This search looks for the biaxial strain in the (110) plane that gives TaVO4 (I-4m2) a density of 6.889 g/cm³. The tolerance is 0.010 g/cm³. Each run uses PBEsol in VASP. Only -3, -2, -1 and 0 % can be used. Other settings are not available for runs.

The search starts at -3 %. The result is 6.988 g/cm³. So far the result is too high. Since stretching a crystal usually lowers its density, the search moves to -1 %. That run gives 6.848 g/cm³. A linear estimate from the last two runs points to about -1.6 %. The closest setting that can be used is -2 %. The result there is 6.915 g/cm³. -2 % and -1 % are neighbouring settings. The target of 6.889 g/cm³ lies between their results. Neither result is within the tolerance. The closest is -2 %, at 6.915 g/cm³. A straight line between the two results reaches the target at about -1.6 %.

Below is the full list of runs. The rows follow the order of the calculations.

| strain (%) | density (g/cm³) |
|---|---|
| -3 | 6.988 |
| -1 | 6.848 |
| -2 | 6.915 |